**Locating a wanted longitudinal speed of sound among crystals that contain sulfur**

The task is to find, among 14 crystals that contain sulfur, a crystal whose longitudinal speed of sound lies within 0.09 km/s of 4.64 km/s. Candidates are calculated one after the other with LDA in CP2K 2026.2. Earlier calculations provide the mean nearest-neighbour distance for every candidate, as listed in the table.

| candidate | mean nearest-neighbour distance (Å) |
|---|---|
| InCuSeS (Pmm2) | 2.35 |
| Cd2SeS (R-3m) | 2.73 |
| Cd2TeS (R3m) | 2.58 |
| Zn3HgSe2S2 (P3m1) | 2.36 |
| Pb4TeSe2S (Pmmm) | 2.97 |
| Sb4Te4SeS (P2/m) | 2.94 |
| Zn2Hg2SeS3 (P3m1) | 2.38 |
| MnCoS (half-Heusler) | 2.29 |
| Sn3Se2S (Immm) | 2.89 |
| Cs2CdSeSO6 (R3m) | 1.96 |
| As4Te4SeS (P2/m) | 2.75 |
| ZnS (zinc blende) | 2.30 |
| Al2GaInS6 (R3) | 2.38 |
| SnS2 (I-42d) | 2.39 |

Since earlier results for crystals that contain sulfur show that those with a larger mean nearest-neighbour distance mostly have a lower longitudinal speed of sound, the mean nearest-neighbour distance of each candidate offered a guide to where its longitudinal speed of sound would lie. The first result is that of Zn2Hg2SeS3: 3.86 km/s. This is too low, so a crystal with a smaller mean nearest-neighbour distance is next: MnCoS, whose mean nearest-neighbour distance is 2.29 Å. It gives 5.62 km/s. The last two results, joined by a straight line, point to a mean nearest-neighbour distance of about 2.34 Å. Running InCuSeS (2.35 Å), the nearest remaining, gives 4.47 km/s. With the value too low, a candidate with a smaller mean nearest-neighbour distance follows. ZnS, whose mean nearest-neighbour distance is 2.30 Å, gives 5.62 km/s. Taken together, the results so far and the rule that guided the search place the mean nearest-neighbour distance of the wanted crystal between 2.30 Å and 2.35 Å. None of the candidates still untried falls within that interval, so the search ends here after four runs. The closest result was that of InCuSeS, at 4.47 km/s.